**Effect of biaxial strain in the (0001) plane on the volume per atom of MgZnO2 (R-3m)**

This search finds the biaxial strain in the (0001) plane that brings the volume per atom of MgZnO2 (R-3m) to 10.14 Å³, with a tolerance of 0.02 Å³. All runs were done with PET-OMat-S in UPET 0.3.1. For this question, the choice is limited to -1.5, -0.75, 0, +0.75 and +1.5 %, since those are the only settings at which runs are possible.

Starting at 0 %, we obtain 9.93 Å³.

The current value is too low, and stretching a crystal usually gives it more volume. This points to +1.5 % as the next setting. The run gives 10.14 Å³.

This falls inside the tolerance, so no further runs are needed. In total the search took two runs.